Using PBE in VASP, we will search for the pressure at which the mean nearest-neighbour distance of HfSiO4 (P-3m1) comes to 1.7486 Å, allowing a deviation of 0.0005 Å. Before you choose, check which settings are available. The calculations exist only for 0, 0.5, 1 and 2 GPa.

At 1 GPa, the first run comes out at 1.7436 Å. So far the value is too low. Since pressure usually brings the atoms closer together, the next setting should lie on the side this points to, so we try 0.5 GPa. It gives 1.7459 Å. Next, we draw a straight line through the last two points. It meets the target near -0.09 GPa, so we run at 0 GPa, the closest setting, and get 1.7483 Å. This result is close enough to the target of 1.7486 Å, and the search stops here after three runs.